At which biaxial strain in the (0001) plane does ScInN2 (R-3m) reach an electronic permittivity of 8.96, within 0.01? We answer this with PBEsol calculations in VASP. Runs can only be done at -2.4, -1.6, -0.8 and 0 %.

The first run, at −0.8 %, gives 9.00. That is too high, and one run does not show which way to go, so a second run follows at −2.4 %. It gives 8.88. Drawing a straight line through the last two points puts the target near −1.33 %. We run the closest available setting, −1.6 %, and get 8.94. Closest to 8.96 is −1.6 %, with 8.94, but it still lies outside the tolerance, as does its neighbour in the pair −1.6 % and −0.8 %. The target lies between their results. Drawing a straight line between them, it would be met at about −1.33 %.